So here's the problem: for Al5InAs4P2 (Pmm2), what biaxial strain in the (010) plane gives a density of 3.76 g/cm³, to within 0.01 g/cm³? We'll work it out with PBEsol calculations in GPAW 26.7.0. Runs exist for -2.4, -1.2, 0, +1.2 and +2.4 %. Those are the only settings we can pick from.

We start at 0 % and get 3.70 g/cm³. The value so far is too low. We know that stretching a crystal usually lowers its density, so the next setting should lie on the side that corrects this. That points to -2.4 %, which gives 3.82 g/cm³. A linear estimate from the last two points puts the target near -1.2 %. So we go to -1.2 %, the closest available setting, and get 3.76 g/cm³. So the result falls within the tolerance, and the search is finished after three runs.

To keep track, the table below lists every run so far in the order it was carried out.

\begin{tabular}{lr}
\hline
strain (\%) & density (g/cm³) \\
\hline
0 & 3.70 \\
-2.4 & 3.82 \\
-1.2 & 3.76 \\
\hline
\end{tabular}